The pressure at which AlAs (zinc blende) reaches a given transverse speed of sound

To find the pressure at which AlAs (zinc blende) has a transverse speed of sound of 3.194 km/s (within 0.006 km/s), calculations were run with PBEsol using VASP 6.6.1. The data set contains runs for 0, 1.5, 3, 4.5 and 6 GPa, and for no other settings.

The first setting tried is 4.5 GPa, and the result is 3.174 km/s. Too low so far. A second point is needed to find the direction, and the run at 6 GPa gives 3.140 km/s.

Following a straight line through the two most recent runs, the target would be met at roughly 3.6 GPa. At 3 GPa, the nearest setting, the result is 3.205 km/s. Between the neighbouring settings 3 GPa and 4.5 GPa, the result passes through the target of 3.194 km/s. Neither of the two results is within the tolerance, however, so no setting is accepted. The closest result comes from 3 GPa and is 3.205 km/s. A linear estimate places the target at about 3.5 GPa.